The density of RbInH8N4 (P4/n) as a function of biaxial strain in the (001) plane

The question is which biaxial strain in the (001) plane gives RbInH8N4 (P4/n) a density of 2.80 g/cm³, within 0.02 g/cm³. Runs at several settings with PET-MAD-S 1.6+D3(BJ) in UPET 0.3.1 answer it. For reference, the available settings are -1.5, -0.75, 0, +0.75 and +1.5 %, and no others.

The first run, at -1.5 %, gives 2.86 g/cm³. It is known that stretching a crystal usually lowers its density. With the current value too high, the next setting to try is -0.75 %, which yields 2.75 g/cm³. The search ends without a match. The target of 2.80 g/cm³ lies between the results for -1.5 % and -0.75 %, two neighbouring settings, but neither is within the tolerance. The closest is -0.75 %, with 2.75 g/cm³. A straight line between the two results reaches the target at about -1.09 %.